**Which of the crystals that contain tantalum reaches a target formation energy**

Among 14 crystals that contain tantalum, we look for a formation energy of -2.429 eV/atom within 0.080 eV/atom, computing each candidate with optPBE-vdW in VASP. Earlier calculations give the mean nearest-neighbour distance for every candidate, as the following table shows.

<table>
<tr><th>candidate</th><th>structure</th><th>mean nearest-neighbour distance (Å)</th></tr>
<tr><td>Ta3NbS8</td><td>R3m</td><td>2.4885</td></tr>
<tr><td>Ti2TaSi4Ge2</td><td>C222</td><td>2.5910</td></tr>
<tr><td>TaNbBi2O8</td><td>P2</td><td>2.0189</td></tr>
<tr><td>Ta3MoN2</td><td>P3m1</td><td>2.1740</td></tr>
<tr><td>TiTa2AlC2</td><td>P6_3/mmc</td><td>2.2877</td></tr>
<tr><td>TiTaCu</td><td>P4/nmm</td><td>2.7146</td></tr>
<tr><td>KLiTa2O6</td><td>Fm-3m</td><td>2.1662</td></tr>
<tr><td>TaBiO4</td><td>P2/c</td><td>2.0263</td></tr>
<tr><td>HfTaN2</td><td>P6_3/mmc</td><td>2.2385</td></tr>
<tr><td>TaNb3S8</td><td>R3m</td><td>2.4825</td></tr>
<tr><td>Mg2TaN3</td><td>C2/m</td><td>2.1456</td></tr>
<tr><td>Ta3NbN2</td><td>P3m1</td><td>2.1889</td></tr>
<tr><td>Ta3VN2</td><td>P3m1</td><td>2.1405</td></tr>
<tr><td>TiTa3N2</td><td>P3m1</td><td>2.1677</td></tr>
</table>

Earlier results for crystals that contain tantalum show that those with a larger mean nearest-neighbour distance mostly have a higher formation energy. This guides the choice of the next candidate. We begin with HfTaN2 and find -1.439 eV/atom. Since the result is too high, we go to a smaller mean nearest-neighbour distance: TaNbBi2O8, at 2.0189 Å, gives -2.398 eV/atom. The value meets the target of -2.429 eV/atom within the tolerance, so this crystal is the one we want.